The question is simple: for which thickness of a film with (100) faces does the density of states near the Fermi level of WMoSi2Ge2 (C2/m) come to 0.560 states/eV per atom, within a margin of 0.030 states/eV per atom? Calculations with PBEsol in Quantum ESPRESSO supply the answer. Only certain settings are open to the calculations here, namely 4, 8, 12 and 16 Å.

We begin at 8 Å, which yields 0.649 states/eV per atom. So far the value is too high, and with a single run there is no telling which direction helps. At 12 Å, the second run gives 0.567 states/eV per atom. This falls within the tolerance of the target, and the search ends after two runs.